## Going through crystals of space group R3m that contain oxygen to match a minimum direct gap

We're looking through 9 crystals of space group R3m that contain oxygen for a minimum direct gap of 2.4 eV, with a tolerance of 0.1 eV. The minimum direct gap of each candidate is calculated with r2SCAN+rVV10 in VASP 6.6.1 as we go. One thing to keep in mind is that the structures were relaxed beforehand with a different method, PBE+D3(BJ). What we have to start with is the mean atomic mass of each one:

| candidate | mean atomic mass (u) |
|---|---|
| TaMo2SbO11 | 45 |
| Bi2TeSeO | 128 |
| Y2TeSeO | 80 |
| RbNaI2O8 | 41 |
| RbNaCl2O8 | 26 |
| TaVMo2O11 | 40 |
| TaNbMo2O11 | 43 |
| AlGaO3 | 29 |
| ZnSnO3 | 46 |

Going by earlier results for crystals of space group R3m that contain oxygen, those whose mean atomic mass is higher mostly have a minimum direct gap that is smaller. That steers the next pick.

First up is RbNaCl2O8, at 5.1 eV.

That is too high, so a crystal with a higher mean atomic mass comes next: Y2TeSeO, with a mean atomic mass of 80 u. It gives 1.4 eV.

This undershoots. The search turns to ZnSnO3, whose mean atomic mass is lower at 46 u. The result is 0.2 eV.

Here the rule of thumb fails, since ZnSnO3 ends up further from the target, so something besides the mean atomic mass plays a part. Since the value falls short of the target, the next candidate was chosen with a lower mean atomic mass. This is AlGaO3, at 29 u, and the result was 2.5 eV.

So this is the crystal we were looking for.